Which biaxial strain in the (010) plane brings the density of KZr2BiO6 (C2/m) to 4.71 g/cm³, within 0.01 g/cm³? PBE calculations in the unnamed code give the answer. Calculations can be done at -0.75, 0, +0.75 and +1.5 % and at no other settings.

A first run at 0 % yields 4.67 g/cm³. Stretching a crystal usually lowers its density. With the current value too low, the next setting is -0.75 %, which yields 4.72 g/cm³.

This meets the target of 4.71 g/cm³ within tolerance, and no further runs are needed. An interpolation between runs gives about -0.600 % for exactly 4.71 g/cm³.